### Screening crystals of space group R32 by formation energy

The task: find, among 8 crystals of space group R32, a crystal whose formation energy is -1.968 eV/atom, within 0.100 eV/atom. Each candidate gets its own MACE-MPA-0 calculation in MACE 0.3.16. From earlier calculations, each candidate has the following mean nearest-neighbour distance:

```
candidate    mean nearest-neighbour distance (Å)
KLiNb2O6                                   2.101
CaHfAl2O6                                  1.948
Ta3C2N                                     2.252
Sc2AlBiO6                                  1.968
MgHfAl2O6                                  1.920
SrHfAl2O6                                  1.974
Ba2Sc3Au3O8                                2.147
Pd3Se2                                     2.554
```

For crystals of space group R32, earlier results link a larger mean nearest-neighbour distance to a higher formation energy in most cases. We let this steer the search. Our first choice, SrHfAl2O6, yields -3.147 eV/atom. The value is too low. Next comes Ba2Sc3Au3O8, whose mean nearest-neighbour distance of 2.147 Å is larger, and it gives -1.966 eV/atom. With -1.966 eV/atom, Ba2Sc3Au3O8 lies within the tolerance, and we stop.